We search 14 crystals of three elements for a density of 6.0 g/cm³, allowing 0.2 g/cm³ either way. One candidate at a time, the density is calculated with r2SCAN in VASP. Here is the mean atomic mass of each candidate, known before the search begins.

```
candidate         mean atomic mass (u)
Ta2Nb4O15 (Cm)                      46
B4PN3 (Cm)                          15
KAlO2 (Fd-3m)                       25
ZrRuSi (Pnma)                       73
ZnSiO3 (R3m)                        28
MgVO3 (Cmcm)                        25
GeSnO4 (P2_1/c)                     43
Sc3Co2Ge3 (Cmcm)                    59
MgCdO2 (P3m1)                       42
Hf3CN2 (P2/m)                       96
TiSnO4 (I-4m2)                      38
Co3NiSi8 (Cmmm)                     38
CsAgO (Cmcm)                        86
CoRu3Si8 (Pm-3m)                    49
```

When choosing among crystals of three elements, it helps that a higher mean atomic mass has mostly gone with a higher density in earlier results for such crystals. We let this guide the search.

1. First up is MgCdO2. Its density is 5.0 g/cm³.
2. The value lies below the target, so we turn to CoRu3Si8, whose mean atomic mass of 49 u is higher. It comes out at 5.7 g/cm³.
3. Too low. The next candidate should have a higher mean atomic mass, so we pick Sc3Co2Ge3, with 59 u, and get 6.0 g/cm³.

This crystal matches the target of 6.0 g/cm³, so the search ends after three runs.